The question was at which strain along [001] under uniaxial stress the maximum zone-centre phonon frequency without LO shift of KNaAl2Te4 (I422) would come to 336 cm⁻¹, with a tolerance of 1 cm⁻¹. Calculations with PET-OMAD-S in UPET 0.3.1 were used to answer it. Calculations were possible only at -3, -1.5, 0, +1.5 and +3 %, so the search was restricted to these settings.

Starting at 0 %, the calculation returned 332 cm⁻¹. Because the value was too low and one run could not tell the direction, the next run was placed at +1.5 %. It gave 328 cm⁻¹. The last two runs, joined by a straight line, pointed to about -1.5 %. The next run was therefore made at -1.5 %, the nearest available setting, and gave 335 cm⁻¹. This was close enough to the target, and we stopped the search at that point.